# Adjusting biaxial strain in the (0001) plane to reach a target maximum zone-centre phonon frequency without LO shift in WMoO4 (P-6m2)

This search finds the biaxial strain in the (0001) plane that brings the maximum zone-centre phonon frequency without LO shift of WMoO4 (P-6m2) to 764.1 cm⁻¹, with a tolerance of 2.0 cm⁻¹. All runs were done with PBE+D3(BJ) in VASP. Keep in mind that the calculations are available at -3, -2, -1 and 0 % and at no other settings.

Starting at -2 %, we obtain 748.9 cm⁻¹.

This falls short of the target, but the direction of change is not yet known. A run at -3 % gives 763.6 cm⁻¹.

This is acceptably close to the target of 764.1 cm⁻¹, so the search is complete.